Searching crystals that contain vanadium for a given density

Question: which of 13 crystals that contain vanadium has a density of 6.40 g/cm³, within 0.20 g/cm³? We calculate the density with PBEsol in VASP, one candidate at a time. Known beforehand, the mean atomic mass of the candidates:

```
candidate  structure  mean atomic mass (u)
Nb2V2CN3        Cmmm                 42.72
KVTeO           Pmm2                 58.41
Hf3VWC5          R3m                 83.03
V5Au            Cmmm                 75.28
VNi2Si        Pmc2_1                 49.10
TiTa2VSi4       Pmm2                 71.63
NbVMo2          P2/m                 83.94
Li4VInO6          Cm                 24.13
VS2             Pa-3                 38.35
VBe2BO6           R3                 17.58
ZrTiVN3         P3m1                 38.68
HfVSi2Ge2       F222                 71.81
ZrVH3           Cmcm                 29.04
```

Earlier results on crystals that contain vanadium link the two properties. Where the mean atomic mass is higher, the density is mostly higher as well, and this guides which candidate to try.

The first run, for Li4VInO6, gives 3.47 g/cm³. Since that is too low, we pick a crystal with a higher mean atomic mass, namely VNi2Si at 49.10 u. It gives 7.11 g/cm³. Join the last two results with a straight line and the target falls at a mean atomic mass near 44.23 u. We take Nb2V2CN3, with 42.72 u, and get 7.29 g/cm³. Nb2V2CN3 moves us away from the target instead of toward it. The mean atomic mass alone does not settle it. We go on searching. Since that is too high, we pick a crystal with a lower mean atomic mass, namely VS2 at 38.35 u. It gives 4.02 g/cm³. On a straight line through the last two points, the target needs a mean atomic mass of roughly 41.53 u. Nearest among those left: ZrTiVN3, at 38.68 u. It gives 6.53 g/cm³. This crystal meets the condition, and the search ends here.